The share of B replaced by C is varied until the calculated distance to the site's neighbours of ThTiB4 (Cmmm) comes within 0.0040 Å of 1.8138 Å. All runs use PBEsol in the unnamed plane-wave code. No settings other than 0, 3.12, 6.25 and 12.5 % are accessible to calculation.

At 3.12 %, the first run yields 1.8522 Å. The value lies above the target. To establish the direction, a second run is made at 0 %, with the result 1.9012 Å. A straight line through the last two runs reaches the target at about 5.6 %. The nearest available setting, 6.25 %, gives 1.8453 Å. The straight line through the two most recent points crosses the target at about 9.8 %. A run at 12.5 %, the nearest available setting, gives 1.8140 Å. This result lies within the tolerance, and the search ended.

The following table gives all runs in order of execution.

```
share replaced (%),mean distance to neighbours (Å)
3.12,1.8522
0,1.9012
6.25,1.8453
12.5,1.8140
```